The aim here is to find the share of Rb replaced by Na that gives RbMgF3 (cubic perovskite) a band gap of 6.7 eV, within 0.1 eV. All runs use PBE, in GPAW 26.7.0. The calculations cover only the settings 0, 25, 50, 75 and 100 %.

The first setting is 50 %. It gives 6.4 eV. The value is too low. The direction is not yet known. A second run at 75 % gives 6.2 eV. The direction was wrong. The next run is therefore at 25 %. It gives 6.7 eV. This meets the target of 6.7 eV within the tolerance. The search is complete.

The table below lists all runs in the order in which they were made.

| share replaced (%) | band gap (eV) |
|---|---|
| 50 | 6.4 |
| 75 | 6.2 |
| 25 | 6.7 |